This search goes through 9 crystals of space group R3m looking for a maximum zone-centre phonon frequency without LO shift of 595 cm⁻¹ within 20 cm⁻¹. The maximum zone-centre phonon frequency without LO shift of each candidate comes from a separate PET-OMAD-S calculation in UPET 0.3.1.

The following table gives the mean atomic mass of each candidate, known before the search starts.

| candidate | mean atomic mass (u) |
|---|---|
| AlGa3Bi4 | 134 |
| AlBSbP | 48 |
| TiCdSb2 | 101 |
| Cd5Te4Se | 115 |
| MgZnTe2 | 86 |
| Zn2Hg3Te3Se2 | 127 |
| HfZnSb2 | 122 |
| Al2Ga2InAs5 | 68 |
| SnPb4TeSe4 | 139 |

The search draws on a trend seen in earlier results for crystals of space group R3m: a higher mean atomic mass mostly comes with a lower maximum zone-centre phonon frequency without LO shift.

The first candidate is HfZnSb2, and its maximum zone-centre phonon frequency without LO shift comes out at 186 cm⁻¹.

The result is below the target. Next is AlBSbP, whose mean atomic mass is lower at 48 u, and it comes out at 669 cm⁻¹.

From the last two results, a linear estimate gives a mean atomic mass of about 59 u. Al2Ga2InAs5, at 68 u, is the closest remaining candidate, and the calculation gives 359 cm⁻¹.

This is where the search stops. Judging by the results and the guiding rule, a matching crystal would have a mean atomic mass somewhere between 48 u and 68 u. Among the candidates not yet tried, none lies there. The closest result so far is 669 cm⁻¹, for AlBSbP.